Task: find the pressure at which the mean nearest-neighbour distance of MgSnN2 (R3m) reaches 2.0264 Å, within 0.0020 Å. We answer this with WC calculations in Quantum ESPRESSO. The available settings are 0, 2.5, 5, 7.5 and 10 GPa. No other values can be used.

The search starts at 0 GPa, with a result of 2.0505 Å. The current value is too high. Because pressure usually brings the atoms closer together, the next setting is 2.5 GPa. This run gives 2.0385 Å.

A straight line through the last two runs reaches the target at about 5.0 GPa. The nearest available setting is 5 GPa. It gives 2.0270 Å. With 2.0270 Å at 5 GPa, the target is met. In total we made three runs.